## Selection from crystals of four elements by minimum direct gap

This search targets a minimum direct gap of 2.20 eV, within 0.10 eV, among 12 crystals of four elements. Each candidate is calculated separately with r2SCAN in VASP. All structures had been relaxed with PBEsol prior to these calculations.

Known values of mean atomic mass for the candidates are as follows.

<table>
<tr><th>candidate</th><th>mean atomic mass (u)</th></tr>
<tr><td>InPb2SbO6 (P4/mmm)</td><td>74.70</td></tr>
<tr><td>LiSbSeO (R3m)</td><td>55.92</td></tr>
<tr><td>Cs2InTlH6 (Fm-3m)</td><td>59.11</td></tr>
<tr><td>MgZnCd2S4 (P3m1)</td><td>55.34</td></tr>
<tr><td>AuBiP2O7 (C2)</td><td>52.72</td></tr>
<tr><td>GaInBi2Se6 (P-6m2)</td><td>107.63</td></tr>
<tr><td>Cd6Te3Se2S (Pm)</td><td>103.94</td></tr>
<tr><td>Sr2ZrHfO6 (P4mm)</td><td>54.09</td></tr>
<tr><td>YScAl2O6 (P2_1/c)</td><td>28.38</td></tr>
<tr><td>La2TiZnO6 (R-3)</td><td>48.71</td></tr>
<tr><td>RbInH8N4 (P4/n)</td><td>18.88</td></tr>
<tr><td>Ca2TiSnO6 (Fm-3m)</td><td>34.27</td></tr>
</table>

Among crystals of four elements, previous calculations indicate that those with a higher mean atomic mass tend to have a smaller minimum direct gap. The search uses this trend.

First, Cd6Te3Se2S is calculated, yielding 0.94 eV.

The result falls short of the target. We turn to InPb2SbO6, whose mean atomic mass is lower at 74.70 u, and obtain 1.98 eV.

From a straight line through the latest two points, the target corresponds to a mean atomic mass of about 68.51 u. We calculate Cs2InTlH6 (59.11 u), the closest match, and obtain 1.63 eV.

Contrary to the expected trend, Cs2InTlH6 moves the result away from the target. The mean atomic mass is clearly not the whole story. Since the value lies below the target, we choose La2TiZnO6, a crystal with a lower mean atomic mass (48.71 u). It returns 3.50 eV.

Drawing a straight line through the last two results suggests a mean atomic mass near 55.94 u. The nearest remaining candidate is LiSbSeO (55.92 u), giving 2.17 eV.

This crystal meets the target of 2.20 eV within the tolerance, so the search stops here.